### On the biaxial strain in the (001) plane at which Y3Ge6N11 (P4bm) attains a set volume per atom

At which biaxial strain in the (001) plane does the volume per atom of Y3Ge6N11 (P4bm) come to 13.33 Å³, within 0.02 Å³? Calculations with PBEsol, run in VASP 6.6.1, are used to answer this. Runs can be performed at the following settings only: 0, +0.5, +1 and +1.5 %.

A first run at +1.5 % gives 13.71 Å³. The value so far is too high. Since stretching a crystal usually gives it more volume, +1 % was run next. It gave 13.59 Å³. A linear estimate from the last two runs puts the target near -0.08 %. The closest setting available is 0 %, which gives 13.34 Å³. The target is reached within the tolerance, and the search is stopped.